Using UPET 0.3.1 at the PET-MAD-S 1.6+D3(BJ) level, we search for the biaxial strain in the (001) plane at which CsPbI3 (P4/mbm) attains a volume per atom of 47.25 Å³, to within 0.10 Å³. The settings considered here are limited to -2, -1, 0, +1 and +2 %.

The first calculation, at 0 %, gives 48.04 Å³. The result to date is too high. It is established that stretching a crystal usually gives it more volume, so the search continues with -1 %, for which a value of 47.30 Å³ is obtained. The result agrees with 47.25 Å³ to within the tolerance, so the search ends here, after two runs in total.